Here is our question. At which biaxial strain in the (10-10) plane does the volume per atom of ZnSiN2 (P3m1) reach 10.66 Å³, within 0.03 Å³? We answer it with PET-OMAD-S calculations in UPET 0.3.1. Keep in mind that only a few settings are available. They are -1, 0, +1 and +2 %.

Let us start with 0 %. The result is 10.46 Å³. The current value is too low. Here the physics helps, since stretching a crystal usually gives it more volume. The next setting is therefore +2 %. It gives 10.74 Å³. A linear estimate from the last two runs points to about +1.4 %. We cannot use that exact value. The closest setting is +1 %, and it gives 10.60 Å³. We are left with two neighbouring settings, +1 % and +2 %. Their results enclose the target, 10.66 Å³. Still, neither is close enough. The best we have is +1 %, which gives 10.60 Å³. A linear estimate puts the target at about +1.4 %.